For Zr2CN (R-3m), which biaxial strain in the (0001) plane brings the volume per atom to 12.94 Å³, within 0.03 Å³? We calculate it with PET-OMat-S, using UPET. Any run has to use one of 0, +1, +2 and +3 %. Settings in between are not available.

The first calculation is at 0 %, and it gives 12.61 Å³. So far the result is too low. The physics helps here: stretching a crystal usually gives it more volume. Following that, we run +1 % and obtain 12.78 Å³. A straight line through the last two runs reaches the target at about +1.9 %. The nearest available setting is +2 %, and it gives 12.95 Å³. That is within the tolerance, so the search stops here.